Question: which of 11 crystals that contain tin reaches a Debye temperature of 287.8 K, to within 10.0 K? Candidates are run one after another with PBEsol in VASP 6.6.1. Here is the mean atomic mass of every candidate, known beforehand:

| candidate | structure | mean atomic mass (u) |
|---|---|---|
| Si2Sn | P3m1 | 58.3 |
| Cd3SnS4 | P4/mmm | 73.0 |
| SnO2 | Pa-3 | 50.2 |
| Si2Sn | I-4m2 | 58.3 |
| VSnH | P-6m2 | 56.9 |
| CoAuSn4 | P4/mmm | 121.8 |
| ZrHf2SnO8 | P1 | 57.9 |
| CaSnSe2 | P4/mmm | 79.2 |
| Cu3Pd3Sn2 | P-6m2 | 93.4 |
| ZrHfSn2O8 | P-4m2 | 52.9 |
| Cd2SnSe2S | I4mm | 88.9 |

Earlier results for crystals that contain tin show that those with a higher mean atomic mass mostly have a lower Debye temperature. This helps decide which candidate to try next.

The search begins with VSnH, at 435.6 K. That is too high, so next comes a crystal with a higher mean atomic mass: Cd2SnSe2S, at 88.9 u. It gives 235.5 K. The last two results, joined by a straight line, point to a mean atomic mass near 80.5 u. Of the remaining crystals, CaSnSe2 fits best (79.2 u). Its result is 269.2 K. Drawing a straight line through the last two points, the target should sit near a mean atomic mass of 73.8 u. Cd3SnS4 is nearest among those left, with 73.0 u, and comes out at 293.0 K. This crystal is the one we were after, and the search ends.